Among 10 crystals that contain silver, we look for one with a shear modulus of 18.4 GPa, within 1.0 GPa, calculating the shear modulus with PET-OMAD-S in UPET for one candidate at a time. Earlier calculations give the volume per atom for every candidate, as summarised in the following table.

```
candidate          volume per atom (Å³)
LiAgPtSn (F-43m)                  16.34
Mg2AgRh (Heusler)                 15.85
Cd2AgCCl (Imma)                   17.82
TiAl2Ag (P4/mmm)                  15.85
YAgSb2 (P4/nmm)                   23.43
Al3GaAg4S8 (C2)                   20.75
Na2Ag4S3 (C2/m)                   19.60
InTlAg2I4 (I422)                  31.57
CsAg4Se3 (P4/mmm)                 24.39
In2Ag2Te3S (C2)                   30.51
```

We are guided by earlier results for crystals that contain silver, in which a larger volume per atom mostly came with a lower shear modulus.

1. For CsAg4Se3, the first candidate, we obtain 9.9 GPa.
2. To bring the result up, we pick a crystal with a smaller volume per atom, namely Al3GaAg4S8 (20.75 Å³), and obtain 19.2 GPa.

This is close enough to 18.4 GPa to satisfy the tolerance, and we take this crystal as the result.